At what biaxial strain in the (0001) plane does Al4C3 (R-3m) reach a mean nearest-neighbour distance of 1.960 Å, within 0.001 Å? I addressed this with a series of PBEsol calculations in VASP 6.6.1. Calculations can be carried out only at the following settings: -2.4, -1.6, -0.8 and 0 %.

I began at −2.4 % and obtained 1.946 Å. The value obtained so far was too low. Since stretching a crystal usually moves its atoms apart, I chose −1.6 % as the next setting, which gave 1.954 Å. A linear estimate from the last two runs places the target near −1.00 %. I therefore ran at −0.8 %, the closest setting available, and obtained 1.960 Å. With this value inside the tolerance, I stopped the search after three runs in total.